Calculations with PET-OMat-S, performed in UPET, are used to locate the biaxial strain in the (001) plane at which YSc4N5 (Immm) has a density of 4.722 g/cm³, within 0.020 g/cm³. Within this study, a crystal can be computed at -3, -1.5, 0, +1.5 and +3 % only.

The search begins at +3 %, where the result is 4.404 g/cm³.

It is well established that stretching a crystal usually lowers its density. As the current result was too low, the setting 0 % was the sensible next choice, and it returned 4.614 g/cm³.

A straight line through the last two runs reaches the target at about −1.5 %. The nearest available setting is −1.5 %, which gives 4.722 g/cm³.

The value is acceptably close to 4.722 g/cm³, and no further runs are required.